## Effect of strain along [100] under uniaxial stress on the mean nearest-neighbour distance of Sr2TiTaO6 (P4/mmm)

Target: a mean nearest-neighbour distance of 2.136 Å for Sr2TiTaO6 (P4/mmm), within 0.001 Å. Setting varied: strain along [100] under uniaxial stress. Method: PBE in GPAW. For this question, the choice is limited to -3, -1.5, 0, +1.5 and +3 %, since those are the only settings at which runs are possible.

Starting at 0 %, we obtain 2.149 Å. At this point the result is too high. It is known that stretching a crystal usually moves its atoms apart. Following that, the next run uses -3 %, and the value there is 2.123 Å. From a linear estimate through the last two points, the target should be reached at roughly -1.5 %. Running at the nearest setting, -1.5 %, gives 2.136 Å. That meets the target within the tolerance, which ends the search after three runs.

The following table gives each run in turn, in the same order as they were made.

| strain (%) | mean nearest-neighbour distance (Å) |
|---|---|
| 0 | 2.149 |
| -3 | 2.123 |
| -1.5 | 2.136 |